### Which pressure gives AlGa2InSb4 (Cm) the wanted lattice parameter b

The goal is the pressure that brings the lattice parameter b of AlGa2InSb4 (Cm) to 4.30 Å, with a tolerance of 0.01 Å. The runs use PBEsol in GPAW 26.7.0. Only the settings 0, 1.5, 3, 4.5 and 6 GPa are available for runs.

A first run at 0 GPa returns 4.40 Å.

Because pressure usually shortens the lattice parameters, a result that is too high points to 3 GPa as the next setting. That run gives 4.32 Å.

Continuing in the same direction, we run at 4.5 GPa, which returns 4.29 Å.

This lies within the tolerance of the target, so the search ends here.